This search looks for a crystal with a minimum direct gap of 2.3 eV, within 0.1 eV, among 8 crystals that contain sulfur. The minimum direct gap is calculated with LAK in VASP, one candidate at a time. The calculations start from structures that had already been relaxed with PBEsol.

The table below gives the known mean atomic mass of each candidate.

```
candidate    structure  mean atomic mass (u)
Pb4TeSeS2         Cmmm                   137
CdPb3S4           R-3m                   108
Mg2CdS3          I-4m2                    43
InS               Pnnm                    73
BaSeS3          P2_1/m                    62
MgHg5Se3S3          Pm                   113
LiLu4ScS8        F-43m                    72
Mg4Cd3Se3S4        R3m                    57
```

The choice of candidates is guided by earlier results for crystals that contain sulfur. In these, the minimum direct gap is mostly smaller when the mean atomic mass is higher.

Candidate one is CdPb3S4. It yields 1.3 eV. The value falls short of the target. A crystal with a lower mean atomic mass is chosen next: InS, at 73 u. It gives 2.4 eV. This is the crystal the search was looking for. It was found after two runs.